# Minimum direct gap across crystals that contain lithium: a targeted search

With LDA in VASP, 9 crystals that contain lithium are calculated one at a time until a minimum direct gap within 0.100 eV of 3.519 eV is found. No relaxation was performed at this stage. The structures had already been relaxed with PBE. Known mean atomic mass of the candidates:

```
candidate  structure  mean atomic mass (u)
LiNbO3          C2/c                    30
LiAlIr4O8      F-43m                    66
LiTaO3           R3c                    47
Ba2LiReO6      Fm-3m                    56
LiGaIr4O8      F-43m                    70
LiLaTiO4      P4/nmm                    37
LiTi2AlO6       Pmm2                    23
LiGeBO4          I-4                    22
Li2TaPO6         R-3                    32
```

Earlier results for crystals that contain lithium show that those with a higher mean atomic mass mostly have a smaller minimum direct gap. This guides the choice of candidates.

1. The calculation of LiLaTiO4, as first candidate, yields 2.319 eV.
2. Below target. Next: LiGeBO4, lower mean atomic mass (22 u). Result: 4.763 eV.
3. The last two results, taken on a straight line, point to a mean atomic mass of about 30 u. The next candidate is therefore LiNbO3 (30 u), giving 3.513 eV.

This crystal is therefore the one sought, and no further candidates are examined.